For InCuW2O8 (C2/c), the biaxial strain in the (100) plane required to bring the in-plane stress to -5.0 GPa, within 0.5 GPa, was established by a series of PET-OMAD-S calculations with UPET 0.3.1. No runs are possible at settings other than -2.4, -1.2, +1.2 and +2.4 %.

The first calculation, performed at +1.2 %, yielded 2.3 GPa. The value obtained so far was too high. Since more stretching needs more tensile stress, the search moved to -2.4 %, which gave -4.9 GPa. The target of -5.0 GPa is thus met within the tolerance, and the search was concluded after two runs.